Our task is to find, among 15 films that contain arsenic, a crystal whose ionisation energy is 5.06 eV, within 0.03 eV. Each candidate is calculated in turn with PBEsol, using GPAW 26.7.0.

The band gap of each candidate is known from earlier calculations and is listed below.

```
candidate         crystal structure    film  band gap (eV)
Al6SbAsP4(010)                   Cm  11.9 Å            0.6
AlGa4InAs6(010)                  Cm   6.1 Å            0.2
AlInAs2(11-20)                 P3m1   8.3 Å            1.4
SrZnCdAs2(11-20)               P3m1   8.6 Å            0.6
Al2AsP(010)                  Pmc2_1  13.6 Å            1.3
In3SbAs2(11-20)                P3m1   8.8 Å            0.8
CdGeAsP(11-20)                  R3m   8.1 Å            0.2
In4AsP3(010)                     Cm   4.2 Å            1.9
Na3AsS4(001)                  I-43m  14.0 Å            1.6
InAs(10-10)                wurtzite   7.4 Å            0.8
Hg2AsI(11-20)                   R3m   6.8 Å            1.6
BAs(110)                zinc blende  16.9 Å            0.2
AlAs(110)               zinc blende   6.0 Å            0.2
Al4Sb3As(010)                    Cm   4.3 Å            1.5
GaIn2As3(100)                 I-4m2   4.2 Å            1.1
```

We let earlier results for films that contain arsenic guide the choice. In those, a larger band gap mostly came with a higher ionisation energy.

We begin with In3SbAs2(11-20), for which the calculation gives 4.80 eV. We fall short of the target, so the next candidate is GaIn2As3(100), with a larger band gap of 1.1 eV. Its result is 5.07 eV. This value is within the tolerance, so this crystal is the one we wanted.